Crystals that contain tellurium: looking for a given band gap

We are looking for a crystal among 13 crystals that contain tellurium whose band gap is 2.581 eV, give or take 0.100 eV. Each candidate is calculated separately with evGW0@r2SCAN in VASP. The geometries come from an earlier relaxation with r2SCAN. For every candidate, the mean atomic mass is known beforehand and listed here.

```
candidate              mean atomic mass (u)
ZnCd2Te3 (Cmc2_1)                       112
Al2TeSe4 (I4/m)                          71
Ca2MgTe3 (P-3m1)                         81
Mg4TeSe3 (Pm-3m)                         58
Zn3CdTe2Se2 (P3m1)                       90
ZnTe (zinc blende)                       96
TiRuTe (half-Heusler)                    92
ZnCd5Te6 (P31m)                         116
TeSO6 (R-3)                              32
IrSbTe (P2_13)                          147
TeSeO6 (R-3)                             38
MgTe (P4_2/mnm)                          76
Mg4Te3Se (Pm-3m)                         70
```

For crystals that contain tellurium, earlier results suggest that the mean atomic mass and the band gap move in opposite directions: a higher mean atomic mass mostly means a smaller band gap. The choice of candidate follows this rule. First we calculate IrSbTe and get 0.849 eV. The value is below the target, so we go to a lower mean atomic mass. TiRuTe, with 92 u, gives 1.292 eV. Since the result is too low, the next candidate should have a lower mean atomic mass. We take Mg4TeSe3 (58 u) and get 2.602 eV. With this result, the crystal we were after has been found.